**Electron affinity among films that contain aluminium**

We look for a crystal with an electron affinity of 1.750 eV, allowing 0.100 eV. There are 8 candidates, all films that contain aluminium. The calculations use PBE in ABINIT 10.8.3, one candidate at a time. The structures come from an earlier relaxation with PBEsol.

The table below gives the band gap for each candidate. The values come from earlier calculations.

```
candidate       crystal structure                    film  band gap (eV)
Al2O3(0001)                  R-3c                   8.7 Å          4.877
AlN(110)              zinc blende                  18.6 Å          2.806
Al3InO6(0001)                   –  9 Å, In at the surface          2.111
AlH3(010)                    Pnnm                   3.7 Å          3.243
AlP(110)              zinc blende                   9.7 Å          0.990
Al2Si2O7(001)                C2/c                   8.8 Å          4.774
AlGa2P3(11-20)               P3m1                   5.8 Å          0.421
Sc5AlN6(10-10)               P31m                   5.4 Å          0.928
```

We choose by band gap. For films that contain aluminium, a larger band gap has mostly gone with a smaller electron affinity.

1. The calculation for Al2Si2O7(001) comes first. It gives an electron affinity of 2.139 eV.
2. Above the target. The next candidate, Al2O3(0001), has a larger band gap of 4.877 eV. It gives 1.761 eV.

This is the crystal we were looking for.